Calculations with PBEsol in VASP 6.6.1, made for one candidate at a time, are to find which of 12 films with (001) faces that contain oxygen has an ionisation energy of 6.966 eV, within 0.100 eV.

The table below lists the mean nearest-neighbour distance of each candidate, taken from calculations made earlier.

<table>
<tr><th>candidate</th><th>crystal structure</th><th>film</th><th>mean nearest-neighbour distance (Å)</th></tr>
<tr><td>Ta3In3Se4O8(001)</td><td>–</td><td>8 Å, Se at the surface</td><td>2.0780</td></tr>
<tr><td>ZrTiO4(001)</td><td>C2/m</td><td>14.4 Å</td><td>1.9229</td></tr>
<tr><td>TiO2(001)</td><td>Pbcn</td><td>4.9 Å</td><td>1.8020</td></tr>
<tr><td>ZnSn2O5(001)</td><td>Cmcm</td><td>15.4 Å</td><td>1.9998</td></tr>
<tr><td>SrNiO2(001)</td><td>Cmcm</td><td>7.4 Å</td><td>2.0057</td></tr>
<tr><td>LaTaO4(001)</td><td>C2/m</td><td>14.2 Å</td><td>2.0044</td></tr>
<tr><td>Zn2Te3O8(001)</td><td>C2/c</td><td>17.3 Å</td><td>1.9218</td></tr>
<tr><td>ZrHfO4(001)</td><td>P2/c</td><td>5.3 Å</td><td>2.0467</td></tr>
<tr><td>NbNO(001)</td><td>P2_1/c</td><td>10.2 Å</td><td>1.9468</td></tr>
<tr><td>HfTiO4(001)</td><td>C2/m</td><td>12.9 Å</td><td>1.8946</td></tr>
<tr><td>BaO(001)</td><td>rock salt</td><td>14.0 Å</td><td>2.6538</td></tr>
<tr><td>HfSO(001)</td><td>P2_13</td><td>5.6 Å</td><td>2.0920</td></tr>
</table>

Since earlier results for films with (001) faces that contain oxygen mostly pair a larger mean nearest-neighbour distance with a lower ionisation energy, the candidates are chosen accordingly.

The calculation for the first candidate, BaO(001), yields 3.170 eV.

This is too low, so a crystal with a smaller mean nearest-neighbour distance comes next: SrNiO2(001), with a mean nearest-neighbour distance of 2.0057 Å. It gives 3.404 eV.

To raise the value, a crystal with a smaller mean nearest-neighbour distance is needed. TiO2(001), with 1.8020 Å, gives 7.018 eV.

The result agrees with 6.966 eV within the tolerance, which identifies this crystal as the one sought.